# Si6SnC7 (R3m) and the pressure needed for a target mean nearest-neighbour distance

We look for the pressure that brings the mean nearest-neighbour distance of Si6SnC7 (R3m) to 1.900 Å, within 0.001 Å, using PET-OMat-S calculations in UPET. We can compute the crystal only at 0, 2, 4 and 8 GPa.

Starting at 0 GPa, we get 1.906 Å. The value so far is too high. Since pressure usually brings the atoms closer together, the next run moves to 2 GPa, which gives 1.900 Å. That meets the target of 1.900 Å within the tolerance, so no further runs are needed.